### Screening crystals of space group P-3m1 that contain gold by bulk modulus

Among 12 crystals of space group P-3m1 that contain gold, we look for one with a bulk modulus of 103.4 GPa ± 2.0 GPa. Candidates are calculated one by one with PET-MAD-S 1.6 in UPET 0.3.1.

The volume per atom of every candidate is known from earlier calculations and listed below.

| candidate | volume per atom (Å³) |
|---|---|
| InAuPd2Sn2 | 20.010 |
| Rb2LiAu3 | 32.138 |
| CuAu2Sn3 | 21.476 |
| Ag2AuSn | 19.427 |
| InCu2Au | 16.146 |
| CuAuSn2 | 20.716 |
| Cu9Au2Pt | 12.878 |
| InAuSn2 | 26.353 |
| MgAl2AgAu2 | 16.873 |
| CdAuSn2 | 25.119 |
| Li2Ag3Au3 | 16.550 |
| InAg2Au | 18.794 |

Earlier calculations on crystals of space group P-3m1 that contain gold show volumes per atom and bulk moduli mostly moving in opposite directions: a larger volume per atom tends to come with a lower bulk modulus. The search relies on this.

The first calculation, for Li2Ag3Au3, gives a bulk modulus of 84.2 GPa.

The last result is below the target, so Cu9Au2Pt follows, whose volume per atom of 12.878 Å³ is smaller. It yields 137.6 GPa.

Drawing a straight line through the last two points gives a volume per atom of about 15.230 Å³ for the target. InCu2Au, with 16.146 Å³, is the nearest remaining candidate and gives 103.9 GPa.

This is the crystal the search was looking for. It took three runs.